Which of 10 crystals of space group P2_1/c had a band gap of 4.55 eV, to within 0.20 eV, was determined by calculating one candidate at a time with GLLB-SC in GPAW. Structural relaxation had been carried out earlier with a different method, PBE. The table below gave the known mean atomic mass of each candidate.

| candidate | mean atomic mass (u) |
|---|---|
| BaGa2As2 | 85.3 |
| NbNO | 41.0 |
| CsBSe3 | 76.1 |
| HfO2 | 70.2 |
| SiGeO4 | 27.5 |
| HfS2 | 80.9 |
| CuP2 | 41.8 |
| LiYO2 | 32.0 |
| GePSe3 | 68.1 |
| Na2ZnS2 | 35.1 |

Among crystals of space group P2_1/c, a higher mean atomic mass had mostly gone with a smaller band gap in earlier results, and the candidates were chosen accordingly.

The first candidate, LiYO2, gave a band gap of 7.65 eV.

The value lay above the target. GePSe3, with a higher mean atomic mass of 68.1 u, was calculated next and gave 2.58 eV.

This was too low, so a crystal with a lower mean atomic mass came next: CuP2, with 41.8 u. It gave 1.52 eV.

CuP2 did not follow the expected trend. Its result lay further from the target, showing that more than the mean atomic mass mattered, and the search continued from there. Since the value was below the target, the search moved to a lower mean atomic mass with Na2ZnS2, at 35.1 u, which gave 4.52 eV.

This crystal met the tolerance, and the search stopped after four runs.